At which strain along [100] under uniaxial stress does the minimum direct gap of AlAuSe2 (Pmn2_1) come to 0.40 eV, within 0.01 eV? Calculations with PBE+D3(BJ) in GPAW 26.7.0 are used to answer this. The available settings were limited to -1.2, 0, +1.2 and +2.4 %.

At -1.2 %, the first run yields 0.32 eV.

With the first setting already at the limit of the range and its result too low, every remaining candidate lies on one side. Next in line is 0 %, with a result of 0.40 eV.

That run, at 0 %, reaches 0.40 eV and so meets the target. In total, two runs were needed.